Matching a target formation energy within crystals of space group P-6m2

Calculations with LDA in the unnamed plane-wave code are used, one candidate at a time, to find which of 11 crystals of space group P-6m2 reaches a formation energy of -0.6878 eV/atom, allowing 0.0800 eV/atom. Earlier calculations give the mean nearest-neighbour distance of each candidate, as listed in the table below.

| candidate | mean nearest-neighbour distance (Å) |
|---|---|
| SnSiO4 | 1.6741 |
| Pd2Ru2SiGe | 2.4820 |
| Sc2CdSnO6 | 2.0251 |
| Al2CdSnO6 | 1.9750 |
| Au2PtIr | 2.7445 |
| In2CdGeO6 | 1.9727 |
| TaMo2SnSe6S2 | 2.5491 |
| AlB5N6 | 1.5130 |
| TiReS4 | 2.3804 |
| In2CdSiO6 | 1.9194 |
| In2CdSnO6 | 2.0561 |

Among crystals of space group P-6m2, a larger mean nearest-neighbour distance has generally gone together with a higher formation energy in earlier results, which helps to decide which candidate to try.

The crystal In2CdSiO6 comes first, and its formation energy turns out to be -1.8048 eV/atom. The value is too low, which points to a larger mean nearest-neighbour distance. The next choice, TiReS4 at 2.3804 Å, yields -0.9208 eV/atom. The last two results, taken on a straight line, point to a mean nearest-neighbour distance of about 2.5019 Å, so Pd2Ru2SiGe is chosen, whose mean nearest-neighbour distance of 2.4820 Å is closest among those left. It gives -0.2133 eV/atom. The search ends here without a match. Taken together, the results so far and the rule that guided the search place the mean nearest-neighbour distance of the wanted crystal between 2.3804 Å and 2.4820 Å, yet none of the untried candidates falls in that range. The closest value found was that of TiReS4, at -0.9208 eV/atom.